The question here is which of 16 point defects in crystals that contain yttrium has a substitution energy of 3.18 eV, within 0.20 eV. The substitution energy is calculated with SevenNet-l3i5 in SevenNet, one candidate at a time. For reference, these are the changes in volume per atom of the candidates, known from earlier calculations:

| candidate | crystal structure | defect | change in volume (%) |
|---|---|---|---|
| Y2Sc2InN5 | R3m | Pb-doped, cell of 40 atoms | 1.127 |
| YPtBi | half-Heusler | Ni-doped, cell of 24 atoms | -1.502 |
| Y2CO | R-3m | N-doped, cell of 28 atoms | -0.203 |
| La3YO6 | P3m1 | F-doped, cell of 30 atoms | 0.335 |
| YScInN3 | I4mm | Ti-doped, cell of 30 atoms | -0.530 |
| YSe | rock salt | P-doped, cell of 32 atoms | -0.132 |
| Y3Sc2Al2N7 | R3m | C-doped, cell of 42 atoms | 0.183 |
| YGa2 | P6/mmm | Al-doped, cell of 24 atoms | 0.137 |
| YTaC2 | R-3m | N-doped, cell of 28 atoms | -0.308 |
| YSc2N3 | P-3m1 | C-doped, cell of 36 atoms | 0.625 |
| LaY2N3 | P-3m1 | C-doped, cell of 24 atoms | 0.732 |
| Y3Sc2AlN6 | P3m1 | Pb-doped, cell of 36 atoms | 1.704 |
| Y3In2N5 | R-3m | Pb-doped, cell of 30 atoms | 1.588 |
| YScO3 | R32 | Cl-doped, cell of 30 atoms | 4.566 |
| YZrN2 | R-3m | Nb-doped, cell of 28 atoms | -0.812 |
| YZn | CsCl type | Ga-doped, cell of 32 atoms | 0.035 |

Earlier results for point defects in crystals that contain yttrium show that those with a larger change in volume per atom mostly have a higher substitution energy, so I used that to guide the choice. The first candidate was C-doped LaY2N3, with a substitution energy of 3.44 eV. The result lies above the target. The next candidate was C-doped YSc2N3, with a smaller change in volume per atom of 0.625 %, and it gave 3.13 eV. Since that is close enough to 3.18 eV, this crystal is the one the search was meant to find, and the search ends after two runs.